Target longitudinal speed of sound within a group of crystals of four elements

Search over 11 crystals of four elements for a longitudinal speed of sound of 6.31 km/s, within 0.10 km/s. Method: SevenNet-0. Program: SevenNet. One candidate per run.

From earlier calculations, the candidates have the following values of volume per atom.

| candidate | structure | volume per atom (Å³) |
|---|---|---|
| MnFeNi5Pt | Immm | 11.88 |
| V4Fe4BiSb3 | P-43m | 16.74 |
| Zr2HfCN2 | P-3m1 | 12.39 |
| Zn7HgTe2S6 | P3m1 | 23.27 |
| Ba2Zr3PbO9 | P4/mmm | 15.24 |
| LiMgAlF6 | P-31c | 10.25 |
| TiNbRhMo | F-43m | 15.92 |
| LaCeB4C4 | P4/m | 11.25 |
| LiHfFeO4 | I-4m2 | 11.70 |
| ZrTiMoN3 | I4mm | 10.74 |
| LiMg2Cd3O8 | R3m | 13.16 |

For crystals of four elements, earlier results indicate that the longitudinal speed of sound is mostly lower where the volume per atom is larger. The search uses this to decide which candidate to try.

1. The search starts with Zn7HgTe2S6. The result is 4.13 km/s.
2. This is too low. The next candidate is Ba2Zr3PbO9, whose volume per atom is smaller, at 15.24 Å³. It gives 6.30 km/s.

This is the crystal searched for. The search ends.